We determine the biaxial strain in the (001) plane for which the density of AlCo (CsCl type) comes to 6.217 g/cm³, within 0.010 g/cm³, by a sequence of calculations with PET-OMat-S in UPET 0.3.1. At settings other than -2, -1, 0, +1 and +2 %, no runs could be done.

A first run is made at 0 %. It gives 6.155 g/cm³. The current result is too low, and stretching a crystal usually lowers its density. This fixes the side on which the next setting is chosen. At -2 % the calculation gives 6.257 g/cm³. Drawing a straight line through the two most recent results gives an estimate of about -1.2 %. At the nearest available setting, -1 %, the value is 6.210 g/cm³. The deviation from the target is now within the tolerance, and the search is concluded.